Finding the wanted electron affinity among films that contain oxygen

We search 14 films that contain oxygen for an electron affinity of 5.5 eV, with a tolerance of 0.2 eV. Candidates are calculated one by one using revTPSS in VASP. The crystal structures were relaxed with r2SCAN before these calculations.

For each candidate the band gap is already known from previous calculations, as shown below.

| candidate | crystal structure | film | band gap (eV) |
|---|---|---|---|
| NaNO2(110) | Imm2 | 15.2 Å | 2.7 |
| ScTaO4(010) | P-1 | 15.3 Å | 2.5 |
| SnO2(001) | P4_2/mnm | 8.0 Å | 0.7 |
| MgSiO3(0001) | R-3 | 18.3 Å | 4.1 |
| SiGeO4(001) | P-42_1m | 5.6 Å | 3.2 |
| ZrO2(100) | P4_2/nmc | 3.6 Å | 3.7 |
| YOF(100) | P4/nmm | 9.5 Å | 3.8 |
| SiO2(100) | rutile | 10.5 Å | 5.0 |
| TaRhO4(110) | I4_1md | 4.7 Å | 1.0 |
| CaMoO4(001) | I4_1/a | 11.3 Å | 3.5 |
| V2O5(010) | Pmmn | 17.5 Å | 1.1 |
| MgScGaO4(11-20) | R3m | 4.9 Å | 3.2 |
| GeO2(001) | rutile | 4.3 Å | 0.9 |
| Ag2O(111) | Pn-3m | 11.1 Å | 0.4 |

Earlier results for films that contain oxygen show that those with a larger band gap mostly have a smaller electron affinity. This guides the choice of the next candidate.

1. We start with SiGeO4(001) and obtain an electron affinity of 4.8 eV.
2. This is too low, so the next candidate has a smaller band gap: NaNO2(110), with 2.7 eV. It gives 3.1 eV.
3. NaNO2(110) does not follow the rule of thumb: its result lies further from the target. Other factors besides the band gap matter, so we continue. We need a higher value and therefore a smaller band gap. The next candidate, GeO2(001) (0.9 eV), yields 6.0 eV.
4. The last two results, joined by a straight line, point to a band gap near 1.2 eV. Running V2O5(010), whose band gap of 1.1 eV is the nearest among those left, gives 5.5 eV.

This is the crystal the search was looking for.